Calculations with PBE in VASP are carried out at several values of the strain along [110] under uniaxial stress until the uniaxial stress of Ba2ZrTiO6 (P4/mmm) lies within 0.5 GPa of 3.9 GPa. The settings open to calculation are restricted to -2, -1, +1 and +2 %.

The initial run is made at +1 % and gives 2.4 GPa.

The value so far is too low. Since more stretching needs more tensile stress, the next setting is +2 %, which gives 4.7 GPa.

No available setting meets the target. Settings +1 % and +2 % are adjacent and bracket 3.9 GPa, yet both miss it by more than the tolerance. The nearer result, 4.7 GPa, comes from +2 %, and a straight line between the two results crosses the target at roughly +1.7 %.